**Finding the pressure that gives Be (hcp) a chosen mean nearest-neighbour distance**

The aim is to find the pressure at which Be (hcp) has a mean nearest-neighbour distance of 2.17 Å, within 0.01 Å. The runs use PBEsol in VASP. The possible settings are 0, 4, 8, 12 and 16 GPa. Values between them were not calculated.

A first calculation at 0 GPa yields 2.21 Å. So far the value was too high. The search moved to 8 GPa because pressure usually brings the atoms closer together. This run gave 2.17 Å. This is close enough to the target. The search took two runs in all.